The question here is at which biaxial strain in the (11-20) plane the mean nearest-neighbour distance of SiC (P3m1) reaches 1.870 Å, within 0.002 Å, and we answer it with Tersoff calculations in LAMMPS 22 Jul 2025. Only the settings -1.5, 0, +1.5 and +3 % are available for runs, so the search is limited to these.

The search begins at +3 %, where the value is 1.891 Å.

Our current value is too high. Physics points the way here: stretching a crystal usually moves its atoms apart. Following that, we moved to +1.5 % and obtained 1.881 Å.

A straight line through the last two runs reaches the target at about -0.1 %. The nearest available setting is 0 %, and it gives 1.871 Å.

This meets the tolerance, and the search is finished.